Among 8 crystals of space group Cc that contain oxygen, I looked for one with a maximum zone-centre phonon frequency without LO shift of 815 cm⁻¹ (within 30 cm⁻¹), calculating candidates one by one with PBE in the unnamed plane-wave code.

Earlier calculations provide the volume per atom for every candidate, as shown in the following table.

```
candidate	volume per atom (Å³)
BiPO5	14.759
W2CO	10.726
AsPO5	15.227
SbPO5	17.509
ZrTiN2O	11.790
GaCuSiO4	11.816
BaSrIn2O5	16.788
Li2VO3	8.494
```

Among crystals of space group Cc that contain oxygen, a larger volume per atom has generally gone together with a higher maximum zone-centre phonon frequency without LO shift in earlier results. The selection here is guided accordingly.

For the first candidate, BiPO5, the maximum zone-centre phonon frequency without LO shift comes out as 1167 cm⁻¹.

The value is too high. Moving to a smaller volume per atom, the next candidate was W2CO, with 10.726 Å³, and it gave 742 cm⁻¹.

A linear estimate from the last two results points to a volume per atom near 11.419 Å³. The closest remaining candidate is ZrTiN2O, at 11.790 Å³, which gives 796 cm⁻¹.

The target is met by ZrTiN2O, with 796 cm⁻¹. In total, three runs were needed.